Candidates: 13 crystals that contain tantalum. Target: a formation energy of −3.296 eV/atom, within 0.100 eV/atom. Method r2SCAN, code GPAW 26.7.0, one candidate per run.

Earlier calculations give the mean nearest-neighbour distance of each candidate:

```
candidate          mean nearest-neighbour distance (Å)
TaVN2 (Pmm2)                                     2.143
ZrTa3C4 (Pm-3m)                                  2.258
Ta2O5 (Pmm2)                                     1.933
YTaO4 (Cmmm)                                     2.023
TaVMoC2 (R3m)                                    2.115
Ta2CuO6 (Cmmm)                                   1.948
TaW14Mo (I-42m)                                  2.594
TaWMo2C4 (P3m1)                                  2.195
TaCo6Mo (P-6m2)                                  2.465
HfTaC2 (R-3m)                                    2.259
LaScTa2O8 (I-4)                                  1.958
LuTaO4 (I4_1/amd)                                1.908
HfTa4C5 (Immm)                                   2.234
```

Trend from earlier results, limited to crystals that contain tantalum: larger mean nearest-neighbour distance, mostly higher formation energy. Candidates are picked accordingly.

The first candidate is Ta2CuO6, with a calculated formation energy of −2.487 eV/atom. To bring the value down, LuTaO4 is taken next, with a smaller mean nearest-neighbour distance of 1.908 Å. It gives −3.360 eV/atom. This is the crystal sought, and the search ends.